**Target volume per atom for Ga2In2AsP3 (R3m): scan of share of Ga replaced by Al**

Which share of Ga replaced by Al gives Ga2In2AsP3 (R3m) a volume per atom of 24.28 Å³ within 0.01 Å³? Runs with PBE in VASP answer this. Only the settings 0, 25, 50, 75 and 100 % are available for runs.

First run at 25 % gives 24.31 Å³.

The value is too high, and the direction is not yet known. A second run at 75 % gives 24.24 Å³.

A straight line through the last two runs reaches the target at about 46 %. The nearest available setting, 50 %, gives 24.28 Å³.

That matches 24.28 Å³ within tolerance, and the search stops here, after three runs.